# Biaxial strain in the (001) plane as a means of setting the mean nearest-neighbour distance of MgZn4O5 (C2/m)

We determine the biaxial strain in the (001) plane at which the mean nearest-neighbour distance of MgZn4O5 (C2/m) reaches 2.0688 Å to within 0.0010 Å, using rigid-ion Morse calculations performed with LAMMPS 22 Jul 2025. Calculations could be carried out only at -1.5, -1, -0.5 and 0 %.

At 0 %, the first result is 2.0812 Å. The current value is too high. As stretching a crystal usually moves its atoms apart, the appropriate next setting is -1 %, for which the calculation returned 2.0683 Å. This value lies within the tolerance, and the search therefore ends after two runs.